### Matching a target maximum zone-centre phonon frequency without LO shift within crystals of space group P6_3mc

Question: which of 11 crystals of space group P6_3mc has a maximum zone-centre phonon frequency without LO shift of 779.1 cm⁻¹, within 30.0 cm⁻¹? The maximum zone-centre phonon frequency without LO shift is calculated with PBEsol in VASP, one candidate at a time.

Earlier calculations already provide the mean nearest-neighbour distances of the candidates, shown here:

| candidate | mean nearest-neighbour distance (Å) |
|---|---|
| CaAlBiO | 2.1677 |
| ZnPbS2 | 2.4453 |
| GeSiC2 | 1.9047 |
| LiBeSb | 2.5380 |
| MgAuAs | 2.6869 |
| RbCdBr3 | 2.9616 |
| NaHgP | 2.6263 |
| VAlC2 | 1.9012 |
| ZnS | 2.3198 |
| RbCdI3 | 3.1862 |
| MoSiC2 | 1.9251 |

Among crystals of space group P6_3mc, those whose mean nearest-neighbour distance is larger have mostly shown a lower maximum zone-centre phonon frequency without LO shift in earlier results. The search uses this as a guide.

1. RbCdI3 comes first. Its maximum zone-centre phonon frequency without LO shift is 146.0 cm⁻¹.
2. Since the result falls short of the target, the next candidate is chosen with a smaller mean nearest-neighbour distance. This is CaAlBiO, with a mean nearest-neighbour distance of 2.1677 Å, and its calculation yields 748.5 cm⁻¹.
3. The result is too low. Next comes MoSiC2, whose mean nearest-neighbour distance is smaller (1.9251 Å). It gives 776.4 cm⁻¹.

This is the crystal that was wanted, and the search ends.